## Finding the pressure that gives MgCl2 (R-3m) a wanted minimum optical phonon frequency

Using BLYP+D3(BJ) in SIESTA, the minimum optical phonon frequency of MgCl2 (R-3m) is calculated at several values of the pressure until it comes to 175.29 cm⁻¹, within 0.70 cm⁻¹. Possible runs are restricted to the settings 0, 1, 2 and 4 GPa.

At 0 GPa the result is 166.23 cm⁻¹. Next run: 1 GPa, which gives 171.44 cm⁻¹. It was chosen because the first run used a setting at one end of the range and gave too low a value, so all remaining candidates lie on one side.

A linear estimate through the two latest runs points to about 1.7 GPa. Taking the nearest setting, 2 GPa, we obtain 175.48 cm⁻¹. The result falls within the tolerance. No further runs are needed.